For CdTe (wurtzite), the biaxial strain in the (11-20) plane required for a minimum direct gap of 1.25 eV within 0.02 eV is located by successive GLLB-SC runs in GPAW. Crystal structures were relaxed beforehand with HSE06. Calculations are available only at the following settings: 0, +1, +2 and +3 %.

At +2 %, the initial calculation yields 1.12 eV. Since the value is too low and its dependence on the setting is unknown, a second point at +1 % is calculated: 1.25 eV. As this is within tolerance of the target value, no further runs are needed.